The task is to find, among 12 crystals of space group P1, a crystal whose formation energy is -1.8792 eV/atom, within 0.0700 eV/atom. Each candidate is calculated in turn with PBE as implemented in VASP 6.6.1. The volume per atom of each candidate is known from earlier calculations and is listed in the following table.

| candidate | volume per atom (Å³) |
|---|---|
| Ti3GeAs4O2 | 23.5 |
| AlGa5In2O12 | 11.7 |
| GaIn3Se2S4 | 23.1 |
| CoCuAs2P2 | 16.1 |
| Al2In2SbAs2P | 27.0 |
| AlIn5WO12 | 12.3 |
| Li2AsPSe4 | 22.4 |
| Na8TeSeO10 | 12.5 |
| Al2In2As3P | 25.6 |
| Ge2Sb2Te5 | 32.1 |
| Al3In5O12 | 10.9 |
| Al5Sb3AsP | 26.7 |

In crystals of space group P1, as earlier results show, those with a larger volume per atom mostly also have a higher formation energy. The search is directed accordingly.

Starting with Ge2Sb2Te5, we obtain a formation energy of -0.0763 eV/atom. Because this is too high, the search moves to CoCuAs2P2, a crystal with a smaller volume per atom of 16.1 Å³. Its result is -0.1232 eV/atom. With the result above the target, we continue with Al3In5O12, whose volume per atom is smaller at 10.9 Å³. It gives -2.0304 eV/atom. A straight line through the last two results puts the target at a volume per atom of about 11.3 Å³. Of the crystals left, AlGa5In2O12 comes nearest, with 11.7 Å³, and gives -1.8969 eV/atom. This value agrees with the target of -1.8792 eV/atom within the tolerance, so this crystal is the one looked for.